Among 11 crystals that contain caesium, we look for one whose mean nearest-neighbour distance comes to 2.78 Å, allowing 0.03 Å. The mean nearest-neighbour distance is obtained with PET-MAD-S 1.6+D3(BJ) in UPET, candidate by candidate.

For every candidate the mean atomic mass is known in advance. The values are given below.

| candidate | structure | mean atomic mass (u) |
|---|---|---|
| CsCl | rock salt | 84.18 |
| CsSnBr3 | cubic perovskite | 98.27 |
| CsRbBr2 | P4/mmm | 94.55 |
| Cs2SnCl6 | Fm-3m | 66.36 |
| Cs2HgSe2 | Pbam | 124.87 |
| Cs2TaNbS6 | Fm-3m | 73.20 |
| Cs2Ba2Br3Cl3 | Pmm2 | 88.65 |
| Cs2PbCl6 | Fm-3m | 76.19 |
| Cs2GeCl6 | Fm-3m | 61.24 |
| CsNa2CuSe2 | P4mm | 66.73 |
| Cs2InAgCl6 | Fm-3m | 70.12 |

Within crystals that contain caesium, earlier results show the mean nearest-neighbour distance mostly rising as the mean atomic mass does, so that a higher mean atomic mass points to a larger mean nearest-neighbour distance. This guides the selection.

Calculated first, Cs2GeCl6 has a mean nearest-neighbour distance of 2.60 Å.

The result lies below the target. The next candidate therefore has a higher mean atomic mass, namely Cs2InAgCl6 at 70.12 u, and gives 2.78 Å.

Here the target of 2.78 Å is met, and the crystal in question has been found after two runs.